For ZrCdBr2O2 (P4mm), the task is to find the pressure at which the density equals 6.058 g/cm³ to within 0.030 g/cm³. The runs below are PBE+D3(BJ) calculations done in the unnamed code. You may choose only among 0, 1, 2 and 4 GPa, since no other settings can be run.

As a starting point, we take 0 GPa. The result is 5.753 g/cm³. To correct a value that is too low, we use the fact that pressure raises the density. This leads to 1 GPa, and the run gives 5.925 g/cm³. A straight line through the last two runs reaches the target at about 1.8 GPa. The nearest available setting is 2 GPa, which gives 6.066 g/cm³. This meets the tolerance, and the search finishes.